The question is which of 11 crystals that contain germanium has a band gap of 0.667 eV, within 0.100 eV. The band gap is calculated with LAK in VASP 6.6.1, one candidate at a time. The atomic positions and cell shapes had been optimized beforehand with PBE.

Each candidate's mean atomic mass, which is known in advance, appears in the following table.

| candidate | mean atomic mass (u) |
|---|---|
| LaGePb (P-6m2) | 139.58 |
| HfGeO4 (P2_1/c) | 52.52 |
| Zr3Hf3Ge2O16 (C2) | 50.43 |
| Si3GeSn2N8 (Pm) | 36.17 |
| Si5GeC6 (P31m) | 23.76 |
| Cs2GeSnI6 (P4/m) | 121.86 |
| Si6GeSn (R3m) | 44.98 |
| GePb2C (P-4m2) | 124.76 |
| Ag2GePbS4 (C2/m) | 77.98 |
| Cd2WGeO6 (R3) | 57.73 |
| ZrSiGeC (R3m) | 50.99 |

For crystals that contain germanium, earlier calculations indicate that the band gap is mostly smaller where the mean atomic mass is higher. The search made use of this. A calculation for HfGeO4, the first candidate, yields 3.249 eV. The value being too high, the search turns to Cs2GeSnI6, which has a higher mean atomic mass (121.86 u). Its calculated value is 0.598 eV. Its result meets the target of 0.667 eV within the tolerance, which identifies it as the crystal sought.